### Screening of crystals that contain titanium by formation energy

The aim is to identify which of 12 crystals that contain titanium has a formation energy of 0.140 eV/atom within 0.030 eV/atom. Candidates are calculated one after another with r2SCAN in GPAW 26.7.0.

Below, each candidate is listed with its mean nearest-neighbour distance from earlier calculations.

| candidate | structure | mean nearest-neighbour distance (Å) |
|---|---|---|
| TiMoN2 | Imm2 | 2.15 |
| TiWC | Pna2_1 | 2.10 |
| TiMo | Pmm2 | 2.68 |
| Ti3MoSi4 | Pm | 2.46 |
| TiGa5Cu2 | I4/mmm | 2.62 |
| TiW | CsCl type | 2.74 |
| ZrTi3Pd4Sn4 | P-43m | 2.68 |
| HfTiC | R3m | 2.17 |
| TiIr3Ru3Mo | P4mm | 2.69 |
| TiMo | C2/m | 2.60 |
| ZrTi3Si3Ge | Pm | 2.52 |
| Ti2WSi2Ge4 | C2 | 2.59 |

For crystals that contain titanium, it is known from earlier results that a larger mean nearest-neighbour distance is mostly accompanied by a higher formation energy. This trend is used to select the next candidate.

As the first candidate, HfTiC is calculated, and its formation energy comes out as −0.746 eV/atom. This result is below the target, so a crystal with a larger mean nearest-neighbour distance is taken next: TiMo (Pmm2), whose mean nearest-neighbour distance is 2.68 Å. It gives −0.078 eV/atom. The last result falls short of the target. A candidate with a larger mean nearest-neighbour distance is therefore calculated: TiW (2.74 Å), which yields 0.131 eV/atom. This is within the tolerance around the target of 0.140 eV/atom, so this crystal is the one sought. The search is ended after three runs.